The question is at which strain along the line at right angles to a shortest lattice vector under uniaxial stress the mean nearest-neighbour distance of WMoSeS3 (single layer) equals 2.4151 Å, to within 0.0006 Å. It is answered by PBEsol calculations carried out in VASP. Runs are available only at the following settings: -1.6, -0.8, 0, +0.8 and +1.6 %.

The initial calculation at 0 % yields 2.4118 Å.
The current result is too low. It is known that stretching a crystal usually moves its atoms apart. Accordingly, +0.8 % is chosen next. Result: 2.4149 Å.
This meets the target within the tolerance, which concludes the search.